**Finding a crystal with a chosen density among crystals that contain titanium**

Calculations with PBE in Quantum ESPRESSO are used to find, among 14 crystals that contain titanium, one whose density is 4.4 g/cm³ within 0.2 g/cm³. Candidates are taken one at a time.

The table below gives the known mean atomic mass of each candidate.

| candidate | structure | mean atomic mass (u) |
|---|---|---|
| Ti2V2WC5 | R3m | 44.2 |
| SrTiSnPbO6 | F-43m | 55.7 |
| Ti3GeC2 | P6_3/mmc | 40.0 |
| YTiN2 | P4/mmm | 41.2 |
| Sr2ZrTiO6 | Pmm2 | 41.0 |
| Ti2SiN | R-3m | 34.5 |
| TiV2CrO8 | C2/m | 27.5 |
| TiCo2Ag | P-6m2 | 68.4 |
| TiTaAl2 | Pmmm | 70.7 |
| TiCu | P4/nmm | 55.7 |
| Ti2SeS | Imm2 | 51.7 |
| TiTaN | Cmmm | 80.9 |
| TiCrH | Amm2 | 33.6 |
| TiCo4W | F-43m | 77.9 |

The choice is guided by earlier results for crystals that contain titanium: within that group, those with a higher mean atomic mass mostly show a higher density.

First, TiV2CrO8 is calculated, giving a density of 3.8 g/cm³. Too low, so the search moves to a higher mean atomic mass. Ti2SiN, at 34.5 u, yields 4.5 g/cm³. The crystal sought has therefore been found, after two runs.